For LuNi2 (cubic Laves), the strain along [001] under uniaxial stress is varied until the uniaxial stress equals -1.799 GPa within 0.200 GPa. All runs use PBE in GPAW 26.7.0. The available settings are limited to -1.6, -0.8, +0.8 and +1.6 %.

The search begins at -0.8 %, which gives -0.897 GPa.

So far the result is too high. It is known that more stretching needs more tensile stress. The next setting was therefore -1.6 %, which gave -1.785 GPa.

With this, the target of -1.799 GPa is matched within the tolerance. The search ends here.